The target is a density of 8.36 g/cm³ for Lu2Ge2O5 (P-3m1), with a tolerance of 0.07 g/cm³. The setting varied is the pressure. Each run uses PBEsol in SIESTA. Calculations are available only at 0, 3, 6, 9 and 12 GPa.

The search starts at 0 GPa. The result is 7.10 g/cm³. A result that is too low calls for a change of setting. The change is chosen because pressure raises the density. 3 GPa is taken next. It yields 7.89 g/cm³.

A straight line through the last two runs reaches the target at about 4.8 GPa. The nearest available setting is 6 GPa. It gives 8.14 g/cm³. A linear estimate gives about 8.6 GPa. The run is made at 9 GPa, as close as the settings allow. The result is 8.35 g/cm³. The target of 8.36 g/cm³ is reached within the tolerance. The search ends after four runs.